The task is to find the biaxial strain in the (001) plane at which CsPbF3 (cubic perovskite) has a minimum direct gap of 2.496 eV, within 0.020 eV. Calculations with WC, run in SIESTA, provide the answer. The available runs cover -2, -1, 0, +1 and +2 % and nothing in between.

The search opens at +2 %, where the result is 2.821 eV. An extreme setting was tried first, and the result was too high. The settings on the far side of it do not exist, so the search turns to 0 %. This run gives 2.757 eV.

The direction was right, but the step was too short. A run at -1 %, further along, yields 2.635 eV. A straight line through the last two runs reaches the target at about -2.1 %. The nearest available setting is -2 %, which gives 2.505 eV. The value meets the target of 2.496 eV within the tolerance. The search is complete after four runs.